In this part I wanted to find out which of 13 crystals of the Cu3Au type has a maximum atomic spin moment of 3.126 μB, within 0.100 μB. I calculated the maximum atomic spin moment for one candidate at a time with PBEsol in FLEUR MaX-R8.1. For the geometry of each crystal I used structures relaxed earlier with r2SCAN.

I started from earlier calculations of the density of states near the Fermi level, which I collected for all candidates in this table:

| candidate | DOS within 0.2 eV of the Fermi level (states/eV per atom) |
|---|---|
| Mn3Si | 1.423 |
| NiPt3 | 1.616 |
| FeNi3 | 0.738 |
| GaFe3 | 0.529 |
| Ni3Pt | 1.631 |
| TiCu3 | 1.475 |
| Mn3Pb | 1.391 |
| Mn3Ga | 1.175 |
| Mn3Sn | 0.959 |
| CoNi3 | 1.541 |
| CrRh3 | 0.971 |
| Mn3Ge | 1.173 |
| CoPt3 | 1.428 |

Earlier results for crystals of the Cu3Au type show that those with a higher density of states near the Fermi level mostly have a smaller maximum atomic spin moment. I used this to guide my choice.

I started with CoNi3, which gave 1.732 μB. To bring the result up, I went to Mn3Sn, which has a lower density of states near the Fermi level (0.959 states/eV per atom). Its result was 3.122 μB. So this is the crystal I was searching for, and I stopped at this point.